## A target maximum atomic spin moment among crystals of space group Pmmm

Among 14 crystals of space group Pmmm, we seek one with a maximum atomic spin moment of 2.883 μB, allowing a deviation of 0.100 μB. Each candidate is calculated separately with PBEsol, using GPAW 26.7.0.

For each candidate, the mean nearest-neighbour distance is already available from earlier calculations and is collected in the table that follows.

| candidate | mean nearest-neighbour distance (Å) |
|---|---|
| Fe2PdRu | 2.5306 |
| Co3Pd | 2.4287 |
| FeNiPdRh | 2.5853 |
| Co3Ni2Ru | 2.4258 |
| AlFeRe2 | 2.5218 |
| Fe2PdPt | 2.6550 |
| FeCo3 | 2.4505 |
| Mn2Zn4FePt | 2.6076 |
| CdFeTeS | 2.6929 |
| ZrHfTiNbO8 | 2.0246 |
| TiCoNiIr | 2.5821 |
| ScZrVMn | 2.7717 |
| MnHgTe2 | 2.9290 |
| MnCu3 | 2.5386 |

Earlier results for crystals of space group Pmmm show that those with a larger mean nearest-neighbour distance mostly have a larger maximum atomic spin moment, and this guided the choice of candidates. The first candidate is ZrHfTiNbO8, which gives 0.247 μB. The value falls short, so Fe2PdRu is calculated next, as its mean nearest-neighbour distance of 2.5306 Å is larger. This gives 2.172 μB. According to a linear estimate based on the last two results, a mean nearest-neighbour distance of about 2.7175 Å should meet the target. Of the remaining candidates, CdFeTeS lies closest at 2.6929 Å, and the calculation returns 2.943 μB. That result matches the target of 2.883 μB, so this crystal is the one that was sought.